Search among crystals of four elements for a given formation energy

I searched 11 crystals of four elements for a formation energy of -0.7023 eV/atom within 0.0900 eV/atom. The formation energy of each candidate was computed individually with PBEsol in Quantum ESPRESSO 7.5.

Below, each candidate is listed with its mean atomic mass, which is already known.

```json
[
  {"candidate": "TaAl2WN4 (P3m1)", "mean atomic mass (u)": 59},
  {"candidate": "Y2Sc2InN5 (Immm)", "mean atomic mass (u)": 45},
  {"candidate": "Ni2PtIrSi4 (Pm)", "mean atomic mass (u)": 77},
  {"candidate": "ZnCd3SeS3 (R3m)", "mean atomic mass (u)": 72},
  {"candidate": "Zr2HfTiSe8 (R3m)", "mean atomic mass (u)": 87},
  {"candidate": "LiMg5O3F5 (R3m)", "mean atomic mass (u)": 19},
  {"candidate": "Ba2ZrTiO6 (Amm2)", "mean atomic mass (u)": 51},
  {"candidate": "TaNbVN3 (P3)", "mean atomic mass (u)": 61},
  {"candidate": "SrZnOsO4 (I4mm)", "mean atomic mass (u)": 58},
  {"candidate": "Ga4CdCuO8 (F-43m)", "mean atomic mass (u)": 42},
  {"candidate": "HfW2GeO10 (Pmm2)", "mean atomic mass (u)": 56}
]
```

Earlier results show a tendency among crystals of four elements: a higher mean atomic mass mostly goes with a higher formation energy. This served as a guide for the choice.

I began with TaAl2WN4, which gave -0.8662 eV/atom. This is too low, so I turned to a crystal with a higher mean atomic mass: TaNbVN3, whose mean atomic mass is 61 u. It gave -1.2937 eV/atom. Against expectation, TaNbVN3 moved the value away from the target, and the mean atomic mass is therefore not the whole story. With the result too low, a higher mean atomic mass was called for, and ZnCd3SeS3 (72 u) came next, giving -0.6393 eV/atom. Its value matches the target of -0.7023 eV/atom within the tolerance, so this is the crystal I was looking for.